At what shear strain between [1-100] and [11-20] does TiNbC2 (R-3m) reach a Fermi velocity of 6.03 ×10⁵ m/s, within 0.01 ×10⁵ m/s? I worked it out with PBE calculations in FLEUR. I took the crystal structures from an earlier relaxation with r2SCAN and did not relax them again. Runs are only possible at 0, +1.8, +3.6 and +5.4 %, so I'll stick to those.

First I tried 0 %. That gives 6.09 ×10⁵ m/s. With the first run placed at one end of the range of settings and its result too high, all remaining candidates lie on a single side. Among them, +3.6 % comes next, and it gives 6.03 ×10⁵ m/s. That falls inside the tolerance, and the search took two runs in total.